We seek, among 9 films with (001) faces, a crystal whose ionisation energy is 7.6 eV, to within 0.1 eV. Candidates are calculated one after another with PBEsol in Quantum ESPRESSO 7.5.

The following table gives the mean nearest-neighbour distance of the candidates. The values come from earlier calculations.

```
candidate     crystal structure                     film  mean nearest-neighbour distance (Å)
PbS(001)              rock salt                    5.9 Å                                 2.67
RbLiF2(001)                C2/c                    3.9 Å                                 1.99
CdS2(001)                  Pa-3                    9.4 Å                                 2.26
CO2(001)               P4_12_12                    5.6 Å                                 1.31
Si3GeO8(001)               Immm                    9.1 Å                                 1.75
AgCl(001)             rock salt                   13.6 Å                                 2.70
ZnWO4(001)                    –    7 Å, O at the surface                                 1.85
YNbO4(001)                 P2/c                    7.9 Å                                 1.93
MgSnS2(001)                   –  10 Å, Sn at the surface                                 2.58
```

Among films with (001) faces, a larger mean nearest-neighbour distance has in earlier results mostly gone together with a lower ionisation energy. The search draws on this tendency.

The first candidate is YNbO4(001). Its ionisation energy comes out as 7.2 eV. Since the value is too low, the next candidate should have a smaller mean nearest-neighbour distance. For ZnWO4(001) (1.85 Å), the result is 7.6 eV. This meets the target of 7.6 eV within the tolerance. The crystal sought has been found after two runs.